The goal is to find, among 9 crystals of space group Fm-3m, a crystal whose Young's modulus is 160 GPa to within 6 GPa. The Young's modulus was computed with MACE-MPA-0 in MACE, candidate by candidate. For each candidate, the volume per atom is already available from earlier calculations:

| candidate | volume per atom (Å³) |
|---|---|
| Nb6AlSnC2 | 15.6 |
| NaCd3 | 23.3 |
| Ba2TaAsO6 | 14.7 |
| Sr2FeBiO6 | 13.9 |
| Ca2TiTaO6 | 12.4 |
| Ba2ZrPbO6 | 15.9 |
| Cs2HfCl6 | 34.9 |
| ScPb2AsO6 | 12.7 |
| Ba2SnPbO6 | 15.5 |

Among crystals of space group Fm-3m, the earlier data show volume per atom and Young's modulus mostly moving in opposite directions: a larger volume per atom usually means a lower Young's modulus. The choice of candidates follows that.

1. ScPb2AsO6 comes first, at 181 GPa.
2. Too high. Moving to a larger volume per atom, the next candidate is Ba2TaAsO6 (14.7 Å³), which gives 159 GPa.

This one meets the target of 160 GPa, so the search ends here after two runs.